For MgGeO2 (P4mm), we search for the pressure that gives a minimum direct gap of 1.87 eV within 0.01 eV, calculating each setting with rev-vdW-DF2 in Quantum ESPRESSO. Keep in mind that calculations are available only at 0, 1.5, 3 and 6 GPa, so the answer has to be one of these settings.

Starting at 0 GPa, we find 2.16 eV.

Result of the first run, at an extreme setting: too high. Settings on one side are therefore excluded, and 3 GPa is run next. It gives 2.00 eV.

A linear estimate from the last two points puts the target near 5.4 GPa. We take the closest setting, 6 GPa, and obtain 1.87 eV.

That is close enough to the target of 1.87 eV, and the search ends after three runs.